# Determination of the strain along [001] under uniaxial stress that yields a prescribed transverse strain in CsSnI3 (cubic perovskite)

The aim is a transverse strain of -0.19 % for CsSnI3 (cubic perovskite), with a tolerance of 0.02 %. The required strain along [001] under uniaxial stress is located by a series of r2SCAN calculations in the unnamed plane-wave code. The settings considered here are restricted to -1.6, -0.8, +0.8 and +1.6 %.

Starting at -0.8 %, the calculation gives 0.09 %. It is known that a crystal that is stretched in one direction usually shrinks across it. With the current value too high, the calculation was therefore repeated at +1.6 %, which yielded -0.18 %. The target is thus reached within the tolerance, and the search was completed after two runs.